We want to find the share of In replaced by Ga at which AlIn4As3P2 (Cm) has an effective electron mass of 0.092 mₑ, give or take 0.004 mₑ. To get there, we run r2SCAN in VASP 6.6.1. We can only run it at 0, 25, 50, 75 and 100 %, so those are the settings to pick from.

The first run, at 25 %, gives 0.072 mₑ. That's too low, and from one run we can't tell which way to go, so we try 0 %. It gives 0.064 mₑ.

The last change went the wrong way. On the other side, at 50 %, we get 0.082 mₑ. The linear estimate from the last two runs puts the target at about 78 %. At 75 %, the nearest option, we get 0.092 mₑ. This result meets the target within the tolerance, and with four runs made, we're finished.